We want to find the biaxial strain in the (001) plane at which AlN (rock salt) attains a volume per atom of 8.15 Å³, to within 0.02 Å³. This is done with a series of calculations using PBEsol in the unnamed code. For this question we are restricted to runs at -3.6, -2.4, -1.2 and 0 %.

The search opens with a run at 0 %, and the result is 8.27 Å³. The result up to this point is too high. It is known that stretching a crystal usually gives it more volume, so the setting has to be shifted accordingly, and with -1.2 % the calculation gives 8.15 Å³. This lies within the tolerance of the target, so the search ends here.